There are 11 films that contain niobium to choose from, and the aim is a surface energy of 1.02 J/m², within 0.06 J/m². Each candidate's surface energy is computed separately at the SevenNet-0 level in SevenNet. The mean nearest-neighbour distance of every candidate is already known from previous calculations. The values are as follows.

| candidate | crystal structure | film | mean nearest-neighbour distance (Å) |
|---|---|---|---|
| TaNb2Ru9(0001) | P-3m1 | 6.7 Å | 2.6876 |
| LiNbO3(11-20) | R3c | 7.7 Å | 1.8976 |
| NbFeO4(010) | Cmmm | 6.7 Å | 1.9684 |
| NbVAsP(100) | Imm2 | 6.6 Å | 2.4716 |
| NbWSi4(010) | Cmmm | 4.0 Å | 2.6034 |
| ScNbInC(10-10) | P6_3mc | 14.1 Å | 2.3780 |
| NbAlO4(100) | C2/m | 5.8 Å | 1.8528 |
| Nb2O5(100) | C2/m | 12.9 Å | 1.8844 |
| ZrTiNbN3(010) | Imm2 | 8.9 Å | 2.1141 |
| Nb2Ni(100) | I4/mcm | 9.2 Å | 2.5360 |
| Ta2NbC3(001) | I4/mmm | 13.3 Å | 2.1956 |

Which candidate to try is decided with reference to films that contain niobium, for which earlier work shows that a larger mean nearest-neighbour distance is mostly accompanied by a higher surface energy.

1. The calculation for NbVAsP(100), the first candidate, yields 1.61 J/m².
2. The next candidate, Ta2NbC3(001), has a smaller mean nearest-neighbour distance, namely 2.1956 Å, since the last result was too high. Its value is 1.71 J/m².
3. With Ta2NbC3(001), the value has moved in the wrong direction, so factors other than the mean nearest-neighbour distance must play a part. The search goes on. The next candidate, Nb2O5(100), has a smaller mean nearest-neighbour distance, namely 1.8844 Å, since the last result was too high. Its value is 0.63 J/m².
4. Joining the last two results by a straight line suggests a mean nearest-neighbour distance near 1.9968 Å. Among those left, NbFeO4(010) (1.9684 Å) is the nearest and gives 0.26 J/m².
5. Against expectation, NbFeO4(010) lies further from the target than before, which shows that the mean nearest-neighbour distance alone does not decide the outcome. We proceed with the search. To raise the result, a candidate with a larger mean nearest-neighbour distance is needed, and ZrTiNbN3(010) (2.1141 Å) is calculated next, giving 0.99 J/m².

The result agrees with the target of 1.02 J/m² to within the tolerance, so this crystal is the one required.